The aim here is to find the share of Ga replaced by Al at which GaP (zinc blende) has a density of 3.097 g/cm³, within 0.090 g/cm³, using CHGNet 0.3.0 calculations in the chgnet package. Runs are possible at 0, 25, 50, 75 and 100 % and at no other setting.

The first run, at 0 %, gives 4.015 g/cm³. The first run used a setting at the end of the available range, and its result was too high. Only settings on one side therefore remain, and the next to try is 50 %, which gives 3.151 g/cm³. This meets the target of 3.097 g/cm³ within the tolerance, which concludes the search.